At which pressure does the shortest interatomic distance of Ga2O3 (corundum) reach 1.924 Å? A deviation of 0.004 Å is allowed. The runs use PBE in the unnamed code. The settings at which a calculation may be performed are restricted to -2, -1, 0, 0.9, 2.1, 4.5, 9, 15, 22.5 and 30 GPa.

The first run is at 30 GPa. It gives 1.879 Å. So far the result was too low. It is known that pressure usually brings the atoms closer together. That pointed to 22.5 GPa as the next setting. The run gave 1.894 Å. Draw a straight line through the last two results. It meets the target near 7.50 GPa. The closest setting is 9 GPa, which gives 1.926 Å. The target is 1.924 Å, and this is within the tolerance. We stop here.